### A target minimum direct gap among crystals of three elements

Which crystal, of 9 crystals of three elements, reaches a minimum direct gap of 0.56 eV, within 0.03 eV? Candidates are calculated singly with vdW-DF3-opt2 in Quantum ESPRESSO. All geometries come from an earlier relaxation with r2SCAN.

Candidates with their known mean atomic mass:

```
candidate  structure  mean atomic mass (u)
Ge2SnN4          R3m                    46
Ca3MgO4         Cmmm                    26
Cd5Te4Se         R3m                   115
ZnCd2S3         P3m1                    64
HfGe2N4          R3m                    54
ZnCd2Te3        P3m1                   112
MgCdSe2          R3m                    74
Zn5Te4Se         R3m                    92
TlAgTe          Pnma                   147
```

The choice is guided by earlier results for crystals of three elements: where the mean atomic mass is higher, the minimum direct gap is mostly smaller.

1. Ge2SnN4 comes first. Its minimum direct gap is 1.01 eV.
2. Too high. Next comes ZnCd2S3, with a higher mean atomic mass of 64 u. Result: 1.02 eV.
3. Contrary to the guide, ZnCd2S3 moves the result away from the target. Other factors besides the mean atomic mass matter here. The search continues. Since the value is too high, MgCdSe2 is tried next for its higher mean atomic mass of 74 u. It gives 1.26 eV.
4. The result for MgCdSe2 moved away from the target, against the rule of thumb. So the mean atomic mass is not all that counts. The search continues. Since the value is too high, Zn5Te4Se is tried next for its higher mean atomic mass of 92 u. It gives 0.57 eV.

This is the crystal that was looked for, so the search ends.